### Locating a wanted mean nearest-neighbour distance among crystals that contain barium

Which of the 10 crystals that contain barium reaches a mean nearest-neighbour distance of 2.73 Å, within 0.03 Å, follows from calculations with PBE in VASP, run for one candidate at a time.

The following table lists the mean atomic mass of each candidate, which is already known.

```
candidate,structure,mean atomic mass (u)
BaZrAl2O6,R32,37.85
BaSrHf2O6,Cmcm,67.79
BaInF3,cubic perovskite,61.83
BaCu2PBr,I4mm,75.06
Ba3SrSc2Nb2O12,P4mm,48.37
BaCoCO2,P4/mmm,48.05
BaGa4Au3,P4/mmm,125.89
BaHg2SnSe4,I222,121.64
BaGa3In4,P4/mmm,100.72
BaSr7Zn4S12,Pm,58.20
```

The search relies on a trend from earlier results for crystals that contain barium: where the mean atomic mass is higher, the mean nearest-neighbour distance is mostly larger as well.

Starting with BaSr7Zn4S12, the search obtains 2.58 Å. That is too low, so the next candidate has a higher mean atomic mass: BaSrHf2O6, with a mean atomic mass of 67.79 u. It gives 2.22 Å. BaSrHf2O6 moves the result away from the target, which shows that the mean atomic mass alone does not decide the outcome. Since the value lies below the target, the search picks BaHg2SnSe4, whose mean atomic mass of 121.64 u is higher. It gives 2.74 Å. This matches the target of 2.73 Å, and the search ends after three runs.